We sought which of 10 crystals of space group C2 that contain nitrogen has a transverse speed of sound of 3.670 km/s, within 0.040 km/s, calculating the transverse speed of sound one candidate at a time with MACE-MPA-0 in MACE 0.3.16.

The following table lists the mean atomic mass, already known, for each of the candidates.

| candidate | mean atomic mass (u) |
|---|---|
| Ti7CrCN3 | 36.8 |
| HfTi4RuC2N4 | 45.9 |
| ZrTi5C2N2 | 38.3 |
| Zr3Si3N8 | 33.6 |
| Ti5NbC2N2 | 38.4 |
| TaNbN2 | 75.5 |
| TaNb7C4N4 | 58.5 |
| HfTi5C2N2 | 47.0 |
| Si3Ge3N8 | 29.6 |
| Hf3Si3N8 | 52.3 |

Among crystals of space group C2 that contain nitrogen, a higher mean atomic mass has mostly gone with a lower transverse speed of sound in earlier results, and the choice of candidates is guided by this.

The first candidate is Ti7CrCN3, with a calculated transverse speed of sound of 4.365 km/s. As the result is too high, Hf3Si3N8 was taken next because of its higher mean atomic mass, 52.3 u, and it gives 2.756 km/s. On a linear estimate from the two most recent results, the target corresponds to a mean atomic mass near 43.5 u. The closest remaining candidate is HfTi4RuC2N4, at 45.9 u. Its result is 4.318 km/s. A linear estimate from the last two results places the target near a mean atomic mass of 48.6 u. The closest remaining candidate is HfTi5C2N2, with 47.0 u. It gives 3.975 km/s. The search therefore concludes without finding a suitable crystal. According to the guiding rule and the values obtained so far, the mean atomic mass of the wanted crystal should lie between 47.0 u and 52.3 u, but every untried candidate lies outside this window. The nearest value, 3.975 km/s, was found for HfTi5C2N2.